Setting the band gap of Ge (P6_3/mmc) by adjusting the share of Ge replaced by C

Using VASP 6.6.1 at the r2SCAN level, I search for the share of Ge replaced by C that brings the band gap of Ge (P6_3/mmc) to 1.0 eV, with a tolerance of 0.2 eV. The settings available to me were 25, 62.5, 87.5 and 100 %, and I have no results in between.

The initial run at 100 % gives a value of 3.6 eV.

My first result, obtained at one limit of the settings, exceeded the target. With only one direction left to explore, I ran 62.5 % next and obtained 1.1 eV.

This matches the target of 1.0 eV within the tolerance, so I stopped the search after two runs.